## Screening crystals of space group P-6m2 for a given Debye temperature

The goal is a crystal with a Debye temperature of 420.39 K. A deviation of up to 20.00 K is accepted. There are 15 crystals of space group P-6m2 to choose from. We calculate them one by one with PET-OMat-S in UPET. For each candidate, the mean nearest-neighbour distance is known from earlier work. The table collects these results.

```
candidate,mean nearest-neighbour distance (Å)
TaNb7N8,2.22
Al2NiAgSn2,2.66
Y2NiSi3,2.55
TiIn2CoN4,2.05
GaCu6Sn,2.61
RbGa6Au4,2.78
Cs2ZrPCl,3.09
W5MoN6,2.19
V5W2N7,2.10
CoRhRu2,2.58
Co2Ni2SiGe,2.33
BaSc2Zr,3.22
CdNi2Ag2Ge,2.61
Ni2AsI,2.51
Fe3Pd,2.44
```

Earlier results for crystals of space group P-6m2 show that those with a larger mean nearest-neighbour distance mostly have a lower Debye temperature. This guides the choice of candidate. V5W2N7 is calculated first. It gives 771.70 K. Since the result is too high, Al2NiAgSn2 comes next. Its mean nearest-neighbour distance of 2.66 Å is larger. The calculation gives 151.86 K. From the last two results, a linear estimate gives a mean nearest-neighbour distance of about 2.42 Å. Among the remaining crystals, Fe3Pd is nearest, at 2.44 Å. The calculation gives 490.34 K. By a straight line through the last two results, the target needs a mean nearest-neighbour distance of about 2.49 Å. We pick Ni2AsI, whose mean nearest-neighbour distance of 2.51 Å is closest. It gives 195.97 K. The search ended without a match. The results so far and the search rule place the wanted crystal at a mean nearest-neighbour distance between 2.44 Å and 2.51 Å. No untried candidate falls in that range. The closest result was that of Fe3Pd, at 490.34 K.